# Tuning the volume per atom of Cu3Pd (Cu3Au type) by changing the biaxial strain in the (111) plane

Suppose we need the volume per atom of Cu3Pd (Cu3Au type) to be 12.40 Å³, to within 0.02 Å³. At which biaxial strain in the (111) plane does that happen? Calculations with r2SCAN in the unnamed plane-wave code can tell us. You cannot pick any value you like here. Runs are possible at -1, 0, +1 and +2 %, and at no other settings.

At -1 %, the first run comes out at 12.24 Å³. So far the value is too low. Since stretching a crystal usually gives it more volume, the next setting should lie on the side this points to, so we try +1 %. It gives 12.54 Å³. Next, we draw a straight line through the last two points. It meets the target near +0.1 %, so we run at 0 %, the closest setting, and get 12.39 Å³. That is within the tolerance of the target, so the search is finished.

Below, each run from the steps above appears once, in the same order as in the text.

| strain (%) | volume per atom (Å³) |
|---|---|
| -1 | 12.24 |
| 1 | 12.54 |
| 0 | 12.39 |